## Finding a suitable density among crystals of space group R-3c that contain oxygen

One by one, 16 crystals of space group R-3c that contain oxygen are calculated with LDA in CP2K 2026.2, with the goal of finding a density of 5.08 g/cm³ within 0.20 g/cm³. The table below lists the mean atomic mass of each candidate, which is already known.

```
candidate  mean atomic mass (u)
LaGaO3                     51.3
CaCO3                      20.0
In2O3                      55.5
Y2O3                       45.2
CdPbO3                     73.5
ZnCO3                      25.1
V2O3                       30.0
GaBO3                      25.7
Al2O3                      20.4
CrBO3                      22.2
YGaO3                      41.3
YAlO3                      32.8
InBO3                      34.7
Ga2O3                      37.5
NaNO3                      17.0
NaBiO3                     56.0
```

Earlier results for crystals of space group R-3c that contain oxygen show that those with a higher mean atomic mass mostly have a higher density. This trend guides the choice among the candidates.

1. We begin with Y2O3, for which the calculation gives 5.43 g/cm³.
2. Being above the target, this result leads us to YGaO3, which has a lower mean atomic mass of 41.3 u. The calculation returns 6.42 g/cm³.
3. Contrary to the expected tendency, YGaO3 lies further from the target. The mean atomic mass alone does not decide the outcome, and we continue. Since the value is too high, we move to a crystal with a lower mean atomic mass, namely V2O3 at 30.0 u. Its result is 5.46 g/cm³.
4. From a linear estimate based on the last two results, the target should lie at a mean atomic mass near 25.5 u. The nearest remaining candidate, GaBO3 at 25.7 u, gives 5.05 g/cm³.

The search thus ends with this crystal, which matches the target of 5.08 g/cm³ within the tolerance. In total it took four runs.